We looked for a formation energy of −1.74 eV/atom, within 0.06 eV/atom, among 12 crystals of space group Imm2 that contain oxygen. One candidate at a time was calculated with MACE-MPA-0 in MACE 0.3.16. The table below lists the volume per atom of each candidate, taken from earlier calculations.

| candidate | volume per atom (Å³) |
|---|---|
| Ba3In2S3O3 | 24.21 |
| HfAl2PbO6 | 10.96 |
| LiTi2O4 | 10.31 |
| CaRu2PbO6 | 12.34 |
| SrTi2PbO6 | 12.67 |
| CaZn6O7 | 13.09 |
| NaLaTi2O6 | 11.82 |
| ZnAl2Ga2CdO8 | 10.82 |
| Ba3In2Te3O3 | 30.27 |
| KLaRu2O6 | 12.50 |
| NaNO2 | 14.04 |
| Sr2TaS2O2 | 19.77 |

Among crystals of space group Imm2 that contain oxygen, a larger volume per atom mostly goes with a higher formation energy, according to earlier results. We use this to guide the search.

The first candidate was Sr2TaS2O2, with a formation energy of −2.25 eV/atom. To raise the result, the next candidate needed a larger volume per atom. Ba3In2S3O3, with 24.21 Å³, gave −1.74 eV/atom. It is therefore the crystal that was looked for. The search required two runs.